Which strain along [001] under uniaxial stress gives WMo3 (P2/m) a Fermi velocity of 6.928 ×10⁵ m/s, allowing 0.007 ×10⁵ m/s? The answer comes from calculations with WC, run in FLEUR MaX-R8.1. The geometries are those obtained by relaxing each crystal with r2SCAN. Runs can only be done at -0.75, 0, +0.75 and +1.5 %. Nothing in between is available.

The first run, at 0 %, gives 7.038 ×10⁵ m/s. This is too high, and a single run does not show which way to go. A second run at +1.5 % gives 6.931 ×10⁵ m/s. This lies within the tolerance, and the search ends.